Problem: at which share of S replaced by Se does the lattice parameter c of Cr3Ag2TeS6 (P-62m) reach 8.350 Å, within 0.030 Å? I answer this with PBEsol calculations in CP2K 2026.2. Only the following settings can be computed: 0, 16.7, 66.7, 83.3 and 100 %.

A first run at 83.3 % yields 8.529 Å. Since the result is too high and a single run shows no direction, I add a run at 66.7 %. It yields 8.358 Å. With this I have met the target of 8.350 Å after two runs.